Using VASP with HSE06, we search for the strain along [001] under uniaxial stress at which the minimum direct gap of Cd2WMoO8 (P2) comes to 4.002 eV within 0.006 eV. We used crystal structures relaxed earlier with PBEsol. We can run calculations at -2.4, -1.2, 0, +1.2 and +2.4 %, and at no other settings.

We start at 0 %, which gives 3.957 eV. That falls short of the target, but with one point we cannot say which way to move. A run at -2.4 % gives 4.019 eV.

A linear estimate from the last two results puts the target near -1.7 %. We therefore run at -1.2 %, the closest available setting, and obtain 3.989 eV. This search finds no suitable setting. The closest result is 3.989 eV, from -1.2 %, and it belongs to the neighbouring pair -2.4 % and -1.2 %, whose results lie on either side of the target of 4.002 eV without either being within the tolerance. A straight line between them reaches the target at roughly -1.7 %.